The goal is the share of In replaced by Al at which Ga2In3As2P3 (Cm) has a mean nearest-neighbour distance of 2.4360 Å, to within 0.0030 Å. Each run uses PET-OMat-S in UPET. Calculations can be done for 0, 33.3, 66.7 and 100 % and for no other setting.

At 0 %, the result is 2.4801 Å.

The result is too high, and the first run sat at the edge of the range. So only one direction is left. Running 66.7 % gives 2.4293 Å.

The results at 0 % and 66.7 % bracket the target. Next is 33.3 %, which lies between them. It gives 2.4448 Å.

No available setting works. The results for 33.3 % and 66.7 % straddle the target of 2.4360 Å, yet neither is within the tolerance. We report 66.7 %, which gives 2.4293 Å. A linear estimate places the target at about 52 %.